## Searching crystals that contain germanium for a chosen maximum zone-centre phonon frequency without LO shift

Among 13 crystals that contain germanium, one with a maximum zone-centre phonon frequency without LO shift of 699 cm⁻¹, within 30 cm⁻¹, is wanted. The calculations are done with MACE-MPA-0 in MACE, candidate by candidate.

The table below collects the mean nearest-neighbour distance of the candidates, taken from earlier calculations.

```
candidate	mean nearest-neighbour distance (Å)
Ge5Sn7 (P3m1)	2.656
ZnCdGe4O10 (Amm2)	1.880
NiMoGe (I4mm)	2.505
Mg2SiGeN4 (Pc)	1.873
TaPt4Ge (P-6m2)	2.622
CoPtGe2 (Pmn2_1)	2.424
LaSi2Ge2 (P-3m1)	2.601
HfSi2GeO8 (P-1)	1.820
CoNiGe4 (P4/nmm)	2.459
ZrPtGe2 (P4/nmm)	2.727
Ni2AgGe (Heusler)	2.589
BaGeO3 (P6_3mc)	2.104
Si4GeC (P3m1)	2.151
```

Among crystals that contain germanium, earlier results suggest that the maximum zone-centre phonon frequency without LO shift is mostly lower when the mean nearest-neighbour distance is larger. The search makes use of this trend.

A first calculation for Ni2AgGe gives 191 cm⁻¹. Since the result is below the target, we look for a smaller mean nearest-neighbour distance. Mg2SiGeN4, at 1.873 Å, gives 839 cm⁻¹. Drawing a straight line through the previous two points, the target should be near a mean nearest-neighbour distance of 2.028 Å. The nearest remaining candidate is BaGeO3, at 2.104 Å, which gives 628 cm⁻¹. The value lies below the target. We therefore choose a crystal with a smaller mean nearest-neighbour distance, namely ZnCdGe4O10 (1.880 Å), which gives 752 cm⁻¹. After four runs, the search ends without a match. From the results so far and the rule that guided the search, the crystal we are looking for should have a mean nearest-neighbour distance between 1.880 Å and 2.104 Å. However, none of the untried candidates falls in that range. The closest result was that of ZnCdGe4O10, at 752 cm⁻¹.